Searching crystals of four elements for a target effective hole mass

The aim is to find, among 12 crystals of four elements, one whose effective hole mass is 0.27 mₑ to within 0.04 mₑ. Each candidate is calculated in turn with optB88-vdW, using SIESTA 5.4.2.

From earlier calculations, the band gap is already known for every candidate:

| candidate | band gap (eV) |
|---|---|
| Ba2HfTiO6 (Fm-3m) | 2.380 |
| Sr3Ti2SnO9 (P4/mmm) | 1.849 |
| Ga3InB2N6 (P3m1) | 0.953 |
| SrZnSO (Cmcm) | 2.248 |
| La2MgP2Te (P-6m2) | 1.265 |
| AlGa2AsP2 (P3m1) | 1.052 |
| HfTl2As2S6 (P-3) | 1.538 |
| Sc2AlInN4 (Cmmm) | 0.943 |
| Mg2GeSnN4 (Pc) | 1.633 |
| Ba2SiGeN4 (I-4) | 2.416 |
| Ga3InSe2S2 (P3m1) | 0.655 |
| ScZn2PN4 (I-4) | 2.381 |

Among crystals of four elements, a larger band gap has mostly gone with a larger effective hole mass in earlier results. We use that to guide the choice.

We start with SrZnSO, which gives an effective hole mass of 0.62 mₑ.

Being too high, this points towards a smaller band gap. The candidate Sr3Ti2SnO9, with a band gap of 1.849 eV, gives 1.24 mₑ.

The step to Sr3Ti2SnO9 went against expectations and away from the target. The band gap alone does not decide the outcome, and we continue from here. Being too high, this points towards a smaller band gap. The candidate Ga3InSe2S2, with a band gap of 0.655 eV, gives 0.22 mₑ.

That is too low, so a crystal with a larger band gap is next: Ga3InB2N6, whose band gap is 0.953 eV. It gives 0.65 mₑ.

The result is too high, so the next band gap should be smaller. Sc2AlInN4 has 0.943 eV. It gives 0.29 mₑ.

This is the crystal we were looking for, so the search stops here.